Which of 12 crystals that contain magnesium has a band gap of 3.619 eV, within 0.100 eV? The band gap is calculated with PBEsol in VASP, one candidate at a time. Values of formation energy for the candidates are known from earlier calculations and are given in the following table.

| candidate | structure | formation energy (eV/atom) |
|---|---|---|
| MgAl4CdO8 | F-43m | −2.80 |
| Mg3Zn2Cd5Se4S6 | P1 | −0.83 |
| Mg2CdFeO4 | P4/mmm | −1.28 |
| Mg3PbS4 | Pm-3m | −1.11 |
| CaMgMn3O8 | Cm | −2.20 |
| Y3Mg2Tl | P-3m1 | −0.25 |
| MgZn4CdO6 | P3 | −1.61 |
| Mg3ZnSi2Ge2O12 | P1 | −2.42 |
| Mg6Bi3As | Cm | −0.31 |
| MgAlIn3CdO8 | R3m | −1.97 |
| Mg4ZnCdO6 | Pm | −2.25 |
| Mg2ZnCdSe2S2 | C2/m | −0.90 |

In earlier results for crystals that contain magnesium, the band gap is mostly smaller where the formation energy is higher. This was taken as a guide for the search among crystals that contain magnesium.

The first candidate is Y3Mg2Tl. Its band gap comes out as 0.000 eV. To raise the value, MgAl4CdO8 is calculated (formation energy −2.80 eV/atom, lower): 3.564 eV. With this result the search ends, since this crystal is the one being looked for.